### Target maximum zone-centre phonon frequency without LO shift: candidates among crystals that contain gallium

Among 14 crystals that contain gallium, we look for a maximum zone-centre phonon frequency without LO shift of 228.2 cm⁻¹ within 10.0 cm⁻¹, calculating one candidate after another with MACE-MPA-0 in MACE. Below is the mean nearest-neighbour distance of each candidate, as obtained in earlier calculations.

```
candidate,mean nearest-neighbour distance (Å)
YSc2GaN4 (R-3m),2.26
LiGa4Fe6 (R-3m),2.47
NbGa3 (I4/mmm),2.68
Al2GaPt2 (P3m1),2.53
Al2GaCu2 (P3m1),2.47
YGaIn2N4 (I4/mmm),2.18
Ga2CdBi2 (Cmmm),2.95
YAl2Ga2InP6 (Cm),2.41
GaIn2P3 (C222_1),2.47
LiGaNi3Cu3 (Amm2),2.52
Ga2InAsP2 (P3m1),2.45
Ga2SeO2 (I4/mmm),2.21
Y4AlGaAs6 (P3m1),2.67
CeTi2Ga2Sb (P4mm),2.77
```

In earlier results for crystals that contain gallium, the mean nearest-neighbour distance and the maximum zone-centre phonon frequency without LO shift mostly moved in opposite directions, with a larger mean nearest-neighbour distance matching a lower maximum zone-centre phonon frequency without LO shift. This informs which candidate comes next.

1. We begin with Al2GaPt2, which gives 309.1 cm⁻¹.
2. Too high. The next choice is Y4AlGaAs6, whose mean nearest-neighbour distance of 2.67 Å is larger, and its result is 325.1 cm⁻¹.
3. With Y4AlGaAs6, the result moved away from the target despite its mean nearest-neighbour distance. The mean nearest-neighbour distance is therefore not all that counts, and we continue. Since the value is above the target, we turn to CeTi2Ga2Sb, with a larger mean nearest-neighbour distance of 2.77 Å. It returns 218.8 cm⁻¹.

The result is close enough to 228.2 cm⁻¹, and this crystal completes the search.